The question is which biaxial strain in the (100) plane brings the strain normal to the plane of SiO2 (rutile) to 0.9 %, within 0.2 %. Calculations with LDA in SIESTA 5.4.2 answer it. The available settings are -2, -1, +1 and +2 %. No others can be run.

Run one is at +1 %. It gives -0.9 %. The value so far is too low. It is known that a crystal that is stretched in a plane usually gets thinner across it. This points to -1 %. The run there gave 1.0 %. This run, at -1 %, hits the target with 1.0 %.